I am looking for the shear strain between [001] and [110] at which the Fermi velocity of Ca (fcc) comes to 3.551 ×10⁵ m/s (within 0.005 ×10⁵ m/s), using PBEsol in the unnamed plane-wave code. For this question I am limited to the settings 0, +1.5, +3 and +4.5 %, and I cannot place runs between them.

My first calculation was at 0 %. The result is 3.530 ×10⁵ m/s. First run: extreme setting, value too low. Remaining settings lie on one side. Run at +3 % gives 3.585 ×10⁵ m/s. Drawing a straight line through the last two results, I estimate the target at roughly +1.1 %. I ran the closest available setting, +1.5 %, and got 3.550 ×10⁵ m/s. This meets the target within the tolerance, so I concluded the search after three runs.